Tuning the lattice parameter a of In3As2P (Pmm2) by share of As replaced by Sb

For In3As2P (Pmm2), I need the share of As replaced by Sb that brings the lattice parameter a to 4.3498 Å, within 0.0100 Å. The runs use PBEsol in the unnamed code. Only 0, 25, 50, 75 and 100 % can be computed, so I stay with those.

I start at 25 %. It gives 4.3027 Å.

The value is too low, and one run gives no direction. Second run at 50 %: 4.3526 Å.

This result is within the tolerance, so no further runs are needed.

By interpolation, I estimate 4.3498 Å at about 48.6 %.